# Locating a desired longitudinal speed of sound among crystals of space group C222

Which of 9 crystals of space group C222 comes to a longitudinal speed of sound of 6.7 km/s, within 0.1 km/s? Calculations with PET-OMat-S in UPET 0.3.1, made one candidate at a time, answer this.

The volume per atom of each candidate is known from earlier calculations and is listed in the following table.

| candidate | volume per atom (Å³) |
|---|---|
| NiAgSn8 | 25.106 |
| NiCuSn8 | 24.145 |
| NbMo2Ge6 | 15.800 |
| NiAuSn8 | 24.984 |
| ZrTi3Si4Ge4 | 15.809 |
| Ta2NbSi6 | 14.727 |
| HfTa2Si6 | 15.186 |
| Hg5TeSe2S2 | 30.393 |
| Ga6AsP5 | 21.324 |

In earlier results for crystals of space group C222, those with a larger volume per atom mostly had a lower longitudinal speed of sound. I relied on this when choosing the next candidate.

1. A first calculation for NiAgSn8 gave 2.9 km/s.
2. As the result was below the target, the next candidate needed a smaller volume per atom. Ta2NbSi6, with 14.727 Å³, gave 6.7 km/s.

That places the crystal within the tolerance, and the search among the candidates ended there.